The band gap of LiZrCuS3 (Cmcm) should reach 0.545 eV within 0.009 eV. The biaxial strain in the (001) plane is varied to find the point. Method: PBE, program: GPAW. Calculations can be done for 0, +0.75, +1.5 and +2.25 % and for no other settings.

The first run is at 0 %. It gives 0.520 eV.

Run one was at an extreme setting. The value was below the target. Only one direction is left to search. +1.5 % was tried next. Result: 0.612 eV.

A straight line through the last two runs reaches the target at about +0.41 %. The nearest available setting is +0.75 %. It gives 0.567 eV.

The search ends without a match. Settings 0 % and +0.75 % bracket the target of 0.545 eV. Neither is close enough. +0.75 % comes closest, with 0.567 eV. Interpolating between the two gives about +0.40 %.